Calculations with rSCAN, performed in VASP, were used to establish at which strain along [0001] under uniaxial stress the minimum direct gap of SnC (P6_3mc) came to 1.131 eV within a tolerance of 0.007 eV. The crystal structures had been relaxed beforehand with PBEsol. Runs were possible only at the following settings: 0, +0.5, +1 and +1.5 %.

The search began at +1.5 %, where the result was 1.040 eV. Because the opening run sat at an extreme of the range and its result fell short of the target, the search continued from the one side left open. Setting +1 % was tried next and yielded 1.087 eV.

A linear estimate from the last two runs placed the target near +0.53 %. The run was made at the closest available setting, +0.5 %, and gave 1.133 eV. As this was within the tolerance, the search stopped at that point.

The runs described above are listed below in the order in which they were made.

| strain (%) | minimum direct gap (eV) |
|---|---|
| 1.5 | 1.040 |
| 1 | 1.087 |
| 0.5 | 1.133 |